We seek the pressure at which the lattice parameter c of In2SbAs (P-4m2) reaches 6.52 Å within 0.01 Å, using calculations with RPBE in SIESTA 5.4.2. Calculations are available only at 0, 1.5, 3 and 4.5 GPa.

At 4.5 GPa, the first run yields 6.32 Å. The value so far is too low. Since pressure usually shortens the lattice parameters, the next setting is 3 GPa, which gives 6.37 Å. The step was in the right direction but too short. Going further, to 0 GPa, gives 6.52 Å. The target of 6.52 Å is thus met within tolerance, after three runs.